Which of 14 crystals of three elements has a minimum direct gap of 2.6 eV, within 0.2 eV? The minimum direct gap is calculated with GLLB-SC in GPAW, one candidate at a time. Relaxation of the structures had been done with PBE in advance.

For every candidate the mean atomic mass is known beforehand. It is given below.

```
candidate          mean atomic mass (u)
GaInO3 (C2/m)                     46.51
ZnSiCl6 (R-3)                     38.27
Si4GeC5 (Cm)                      24.50
Mg2ZnO3 (P-6m2)                   27.00
Cs2TeSe2 (Cmc2_1)                110.27
Zn2SeS (Cm)                       60.45
MgCO3 (R-3c)                      16.86
MgTi2O5 (Cmcm)                    25.00
AlGa2As3 (I-4m2)                  65.20
CsCu2Cl3 (Cmcm)                   61.06
Cd4HgTe5 (Imm2)                  128.82
AlBAs2 (P-4m2)                    46.91
SrZrO3 (P4mm)                     45.37
MgZn3O4 (P-43m)                   35.56
```

Among crystals of three elements, earlier results indicate that a higher mean atomic mass mostly goes with a smaller minimum direct gap. The choice of candidates was guided by this. Starting with Cd4HgTe5, a minimum direct gap of 0.7 eV is obtained. To raise the value, AlGa2As3 is calculated (mean atomic mass 65.20 u, lower): 1.3 eV. Too low. Next is GaInO3, whose mean atomic mass is lower (46.51 u). Result: 3.7 eV. Linear estimate: mean atomic mass about 55.08 u. The closest remaining candidate is Zn2SeS, at 60.45 u. Result: 2.7 eV. With this result the search ends, since this crystal is the one being looked for.